Which of the crystals that contain hafnium has the wanted maximum atomic spin moment?

Which of 11 crystals that contain hafnium has a maximum atomic spin moment of 1.351 μB, within 0.020 μB? The maximum atomic spin moment is calculated with PBE+D3(BJ) in VASP, one candidate at a time. For each candidate, the mean nearest-neighbour distance was obtained in earlier calculations. The values are collected here.

\begin{tabular}{lrr}
\hline
candidate & structure & mean nearest-neighbour distance (Å) \\
\hline
HfVS4 & P-3m1 & 2.45 \\
HfVSe3S & Pm & 2.48 \\
HfVPtSe6 & P3m1 & 2.56 \\
HfVPtTe6 & P3m1 & 2.76 \\
Hf3V2Se8S2 & P3m1 & 2.56 \\
ZrHfTaVTe8 & P2/m & 2.80 \\
ZrHfV2S8 & C2/m & 2.41 \\
ZrHfVS6 & P3m1 & 2.49 \\
Hf3V2Se10 & P-3m1 & 2.60 \\
HfTaVTe6 & P3m1 & 2.78 \\
Hf2VSnSe8 & P-3m1 & 2.64 \\
\hline
\end{tabular}

Earlier results for crystals that contain hafnium show that those with a larger mean nearest-neighbour distance mostly have a larger maximum atomic spin moment, and this guides the choice.

1. The search begins with HfVSe3S, whose maximum atomic spin moment is 1.181 μB.
2. Too low. A larger mean nearest-neighbour distance is needed, so Hf3V2Se10 (2.60 Å) is next, giving 1.273 μB.
3. The result is too low, so the search moves to a larger mean nearest-neighbour distance. For Hf2VSnSe8, with 2.64 Å, the value is 1.354 μB.

Hf2VSnSe8 meets the target of 1.351 μB with 1.354 μB, after three runs.